Runs with r2SCAN in the unnamed code are used to find the pressure that brings the volume per atom of Ti (hcp) to 16.894 Å³, within 0.030 Å³. Calculations are available only at 0, 1.5, 3 and 4.5 GPa.

At 0 GPa, the first run gives 17.301 Å³. 1.5 GPa comes next and gives 17.087 Å³. It was chosen because the value so far is too high and pressure lowers the volume per atom. The last two runs, joined by a straight line, point to about 2.9 GPa. At 3 GPa, the nearest available setting, the value is 16.884 Å³. This is within the tolerance, so the search ends after three runs.